Finding the thickness of a film with (110) faces that gives AlP (zinc blende) a chosen surface energy

Let me now determine at which thickness of a film with (110) faces the surface energy of AlP (zinc blende) equals 0.887 J/m² to within 0.005 J/m². I calculate it with PBE, running the unnamed code. Runs are possible at 3.9, 7.7, 11.6 and 15.5 Å, and at no other settings.

To start, I take 11.6 Å and get 0.897 J/m². The result lies above the target, and a second run is needed to find the direction. At 3.9 Å it comes out at 0.708 J/m².

Since the results at 3.9 Å and 11.6 Å bracket the target, the next run is at 7.7 Å, between them. This gives 0.885 J/m². The result lies within the tolerance of the target, so I am done after three runs.